For ZnW6SiSe6 (P-6), the pressure is varied until the mean nearest-neighbour distance equals 2.63 Å within 0.01 Å. Each run uses PBE in VASP 6.6.1. For this search, runs are limited to 0, 3, 6 and 9 GPa.

At 0 GPa, the first calculation yields 2.68 Å. With the result too high, the search turns to the side indicated by physics: pressure usually brings the atoms closer together. Accordingly, 6 GPa is run next and returns 2.63 Å. The result matches 2.63 Å within the tolerance. The search ends here.